Share of Ti replaced by Sn required for a given volume per atom in Na2TiO3 (C2/c)

At which share of Ti replaced by Sn does the volume per atom of Na2TiO3 (C2/c) reach 11.236 Å³, within 0.060 Å³? This is determined by calculations with PBEsol in the unnamed plane-wave code. No settings other than 0, 25, 50, 75 and 100 % can be run.

Starting at 50 %, a value of 11.585 Å³ is found.

The value is above the target. A second run at 75 % is made to find the direction and gives 11.860 Å³.

The last two runs, joined by a straight line, put the target near 18 %. At 25 %, the nearest available setting, 11.237 Å³ is obtained.

This falls within the tolerance, so no further settings were tried.

All runs described above are listed below in the order in which they were carried out.

| share replaced (%) | volume per atom (Å³) |
|---|---|
| 50 | 11.585 |
| 75 | 11.860 |
| 25 | 11.237 |